**Finding the pressure that gives CdTe (zinc blende) a chosen mean nearest-neighbour distance**

The aim here is a mean nearest-neighbour distance of 2.7409 Å for CdTe (zinc blende), to within 0.0060 Å, by adjusting the pressure. Each trial is a calculation with LDA in VASP. Only the following settings can be computed: 0, 2, 4 and 8 GPa.

A first calculation at 0 GPa yields 2.7812 Å. With the current result too high, physics offers a clear hint: pressure usually brings the atoms closer together. Following that hint, the search moves to 4 GPa, which gives 2.7147 Å. The last two points, joined by a straight line, suggest about 2.4 GPa. So the next run is at 2 GPa, the nearest setting, with a result of 2.7449 Å. That result lies within the tolerance, and the search ends here, after three runs.